The aim is to identify which of 10 crystals of three elements has a bulk modulus of 55 GPa, within 8 GPa. The bulk modulus is calculated for one candidate at a time, using PET-MAD-S 1.6 in UPET 0.3.1. Values of the volume per atom from earlier calculations are available for each candidate and are shown in the table below.

| candidate | structure | volume per atom (Å³) |
|---|---|---|
| TaV2B6 | R-3m | 8.2 |
| Li2PbF6 | P321 | 11.9 |
| Ir3Te2Se4 | Cm | 21.1 |
| AlCu2Ag3 | P2/m | 14.9 |
| GaAlSb2 | R3m | 29.2 |
| Rb5CuSe3 | P-62m | 40.1 |
| CaGe6N8 | Imm2 | 13.7 |
| MgHgS2 | P-4m2 | 24.3 |
| W2SiGe | P-6m2 | 15.4 |
| Al2Ga5N7 | R-3m | 9.1 |

In earlier results for crystals of three elements, those with a larger volume per atom have mostly shown a lower bulk modulus. The search makes use of this relation when selecting candidates.

The first candidate is Rb5CuSe3, whose bulk modulus comes out as 13 GPa. As the result is too low, a candidate with a smaller volume per atom is taken next. For GaAlSb2 (29.2 Å³), the calculation gives 50 GPa. With this result the search is complete after two runs. The crystal matches 55 GPa within the tolerance.